Screening crystals of the CsCl type by degree of spin polarisation near the Fermi level

Which of these 9 crystals of the CsCl type has a degree of spin polarisation near the Fermi level of 21.0 %, within 2.0 %? I calculate the degree of spin polarisation near the Fermi level one candidate at a time, with r2SCAN+rVV10 in VASP 6.6.1.

Each candidate's mean nearest-neighbour distance, taken from earlier calculations, is shown below.

| candidate | mean nearest-neighbour distance (Å) |
|---|---|
| FePd | 2.62 |
| CoPd | 2.60 |
| FeNi | 2.45 |
| VPt | 2.69 |
| TiCu | 2.65 |
| CoPt | 2.61 |
| CoNi | 2.41 |
| MnRh | 2.61 |
| TiAu | 2.81 |

Previous results for crystals of the CsCl type link mean nearest-neighbour distance and degree of spin polarisation near the Fermi level. Those with a larger mean nearest-neighbour distance mostly have a lower degree of spin polarisation near the Fermi level, and I choose on that basis. First candidate: VPt. Result: 47.6 %. Too high. Moving to a larger mean nearest-neighbour distance, the next choice is TiAu (2.81 Å), which yields 21.7 %. That matches 21.0 %, so the search ends here.